Which biaxial strain in the (001) plane gives TiN (rock salt) a mean nearest-neighbour distance of 2.1118 Å, within 0.0020 Å? This is determined with PBE in VASP. No settings other than 0, +1.2, +2.4 and +3.6 % are available for runs.

First run at +2.4 %: 2.1015 Å. This is too low, and one run does not show which way to go. A second run at +3.6 % gives 2.0918 Å. The last two runs, joined by a straight line, put the target at about +1.1 %. The run at +1.2 %, nearest available, gives 2.1131 Å. The result is within the tolerance, and the search stops.

All runs described above are listed below in the order in which they were made.

| strain (%) | mean nearest-neighbour distance (Å) |
|---|---|
| 2.4 | 2.1015 |
| 3.6 | 2.0918 |
| 1.2 | 2.1131 |